Sought among 14 crystals of space group P-6m2: a formation energy of −0.839 eV/atom, within 0.090 eV/atom. Candidates are calculated one at a time with SevenNet-l3i5 in SevenNet.

Known mean nearest-neighbour distances of the candidates, taken from earlier calculations, are listed below.

<table>
<tr><th>candidate</th><th>mean nearest-neighbour distance (Å)</th></tr>
<tr><td>NaAl2CuO4</td><td>1.93</td></tr>
<tr><td>AlPb3</td><td>3.27</td></tr>
<tr><td>Y2ScAlO6</td><td>2.03</td></tr>
<tr><td>Al2SbAs</td><td>2.72</td></tr>
<tr><td>Ti6BiSb</td><td>2.88</td></tr>
<tr><td>Ta2MoN3</td><td>2.20</td></tr>
<tr><td>Co5CuRu</td><td>2.49</td></tr>
<tr><td>AlIn3</td><td>3.15</td></tr>
<tr><td>Sr2Cd5Ni5</td><td>2.69</td></tr>
<tr><td>Mg14AlSb</td><td>3.13</td></tr>
<tr><td>TaVN2</td><td>2.13</td></tr>
<tr><td>Al4Ag</td><td>2.82</td></tr>
<tr><td>RbZnCO3F</td><td>1.76</td></tr>
<tr><td>Ni8SiGe3</td><td>2.37</td></tr>
</table>

In earlier results for crystals of space group P-6m2, mean nearest-neighbour distances and formation energies mostly rise together: a larger mean nearest-neighbour distance usually means a higher formation energy. This guides the choice. The first candidate, Ni8SiGe3, gives −0.360 eV/atom. The result is too high, which points to a smaller mean nearest-neighbour distance. The next candidate is therefore TaVN2, with a mean nearest-neighbour distance of 2.13 Å, and it gives −0.974 eV/atom. Linear estimate: mean nearest-neighbour distance of about 2.18 Å. Closest remaining candidate Ta2MoN3 (2.20 Å) gives −0.846 eV/atom. Match found after three runs: this crystal meets −0.839 eV/atom within tolerance.